The Fermi velocity of IrRu3 (Pmm2) is to be brought to 6.100 ×10⁵ m/s, within 0.010 ×10⁵ m/s, by adjusting the biaxial strain in the (010) plane. Each setting is calculated with LAK using VASP 6.6.1. Before these calculations, the crystal structures were relaxed with r2SCAN. Calculations are available only at the following settings: -1.5, -0.75, 0, +0.75 and +1.5 %.

At 0 %, the first run yields 6.043 ×10⁵ m/s. The value is too low. As a single run gives no direction, a second is made at +0.75 %, giving 5.973 ×10⁵ m/s.

A straight line through the last two runs reaches the target at about -0.61 %. The nearest available setting is -0.75 %, which gives 6.096 ×10⁵ m/s. This is within the tolerance, and the search ends after three runs.

All of the runs mentioned so far are collected below, in the sequence in which they were made.

| strain (%) | mean Fermi velocity (×10⁵ m/s) |
|---|---|
| 0 | 6.043 |
| 0.75 | 5.973 |
| -0.75 | 6.096 |